**Selecting a crystal with a target formation energy from crystals that contain titanium**

We searched 13 crystals that contain titanium for a crystal whose formation energy equals -1.66 eV/atom to within 0.10 eV/atom, calculating one candidate at a time with PBEsol in the unnamed plane-wave code.

For each candidate, the mean nearest-neighbour distance was already available from earlier calculations and is listed here.

| candidate | structure | mean nearest-neighbour distance (Å) |
|---|---|---|
| Ti3AlN4 | R-3m | 2.060 |
| TiNbMo2 | Cmmm | 2.688 |
| La2TiCdO6 | Fm-3m | 2.116 |
| Y3TiCd5Si6 | P31m | 2.638 |
| Ti2Ta3V2C7 | R-3m | 2.146 |
| Ti2Al3Co | Pmm2 | 2.626 |
| SrTiGa2O6 | P4/mmm | 2.026 |
| HfTiN2 | R3m | 2.012 |
| HfTiPb2O6 | Pmm2 | 2.036 |
| TiZnN2 | P3m1 | 1.971 |
| Ba2TiSnO6 | Pmm2 | 2.127 |
| TiNi4SiO8 | F-43m | 1.823 |
| TiNb | CsCl type | 2.792 |

The choice was guided by earlier results for crystals that contain titanium, in which a larger mean nearest-neighbour distance mostly went with a higher formation energy.

1. The initial candidate, Y3TiCd5Si6, gave a formation energy of -0.28 eV/atom.
2. As the last result was too high, the search moved to a smaller mean nearest-neighbour distance and took Ti2Ta3V2C7 (2.146 Å), giving -0.71 eV/atom.
3. The next candidate, TiNi4SiO8, was chosen for its smaller mean nearest-neighbour distance of 1.823 Å, because the previous value was too high. It gave -1.61 eV/atom.

This value agreed with the target of -1.66 eV/atom within the tolerance, and the crystal was taken as the one sought.